# Target lattice parameter b of Mg2Cd2Te3Se (C2) and the corresponding share of Te replaced by Sb

For Mg2Cd2Te3Se (C2), the share of Te replaced by Sb that brings the lattice parameter b to 6.34 Å within 0.01 Å was sought through calculations with PBEsol in the unnamed plane-wave code. Runs are restricted to the settings 0, 5.56, 8.33 and 16.67 %.

At 16.67 %, the first calculation yielded 6.21 Å. With the first run placed at the end of the range and its value found to be too low, the settings on one side were excluded. The calculation at 5.56 % followed and gave 6.30 Å. By a linear estimate, the target is reached at about 0.6 %. The run at the nearest setting, 0 %, yielded 6.34 Å. The target of 6.34 Å was thus met within the tolerance, and no further runs were made.